Which biaxial strain in the (10-10) plane brings the density of Cd5SeS4 (R3m) to 5.092 g/cm³, within 0.010 g/cm³? Calculations with Stillinger-Weber in LAMMPS can answer this. Runs are possible at -1.6, -0.8, 0, +0.8 and +1.6 % and at no other settings.

At 0 %, the calculation gives 5.032 g/cm³. Because stretching a crystal usually lowers its density, and the current value is too low, the appropriate next step is -0.8 %. The run there gives 5.090 g/cm³. This lies within the tolerance, so the search ends here.